The aim is to identify, among 11 crystals that contain magnesium, one with a maximum zone-centre phonon frequency without LO shift of 284.42 cm⁻¹ within 10.00 cm⁻¹, and to this end the candidates are calculated one at a time with PBEsol in VASP 6.6.1.

Previous calculations supply the volume per atom of all candidates considered here, which are listed in the following table.

| candidate | volume per atom (Å³) |
|---|---|
| MgZnO2 (Cmmm) | 12.4 |
| KMgBi (P4/nmm) | 33.0 |
| MgHgBi (P4/nmm) | 25.1 |
| MgScNO (P4/mmm) | 10.5 |
| MgTe (P6_3mc) | 33.4 |
| MgPt (P2_13) | 15.9 |
| MgAl2O4 (spinel) | 9.5 |
| MgAl2 (CdI2 type) | 18.1 |
| CsMgCl3 (P6_3/mmc) | 27.6 |
| MgCuSe2 (P-6m2) | 21.7 |
| MgZnO2 (I4_1/amd) | 9.5 |

Earlier results for crystals that contain magnesium show that those with a larger volume per atom mostly have a lower maximum zone-centre phonon frequency without LO shift, and this trend guides the choice of candidates. For the first candidate, MgAl2O4, the result is 745.82 cm⁻¹. With the value too high, the next choice is MgTe, which has a larger volume per atom of 33.4 Å³ and gives 275.94 cm⁻¹. The calculation for MgTe gives 275.94 cm⁻¹, close enough to 284.42 cm⁻¹, and the search therefore stops after two runs.